# Finding the pressure that gives K2TeBrF6 (Fm-3m) a chosen volume per atom

Using PBEsol in Quantum ESPRESSO, I searched for the pressure at which K2TeBrF6 (Fm-3m) has a volume per atom of 20.73 Å³, with a tolerance of 0.20 Å³. Only a fixed set of settings was available for the calculations, namely 0, 1, 2, 3 and 4 GPa, so the answer has to be one of these.

The search began with a run at 0 GPa, giving 23.43 Å³. It is known that pressure lowers the volume per atom. As the result up to this point was too high, this pointed towards 2 GPa, which gave 21.34 Å³. A straight line through the last two runs reaches the target at about 2.6 GPa. The nearest available setting is 3 GPa, which gives 20.67 Å³. Since this is within the tolerance, the search stopped at this point, having taken three runs.